## Search over pressure for a wanted lattice parameter c in TaN (WC type)

Search over pressure for TaN (WC type), target lattice parameter c 2.8325 Å within 0.0010 Å, using LDA in SIESTA 5.4.2. The settings are limited to 0, 3, 6, 9 and 12 GPa.

First run at 0 GPa: 2.8497 Å. Because pressure usually shortens the lattice parameters and the current value is too high, 3 GPa is tried next. It gives 2.8437 Å. The last two points, joined by a straight line, give about 8.6 GPa. Closest available is 9 GPa, giving 2.8319 Å. This lies within tolerance. No further runs are needed.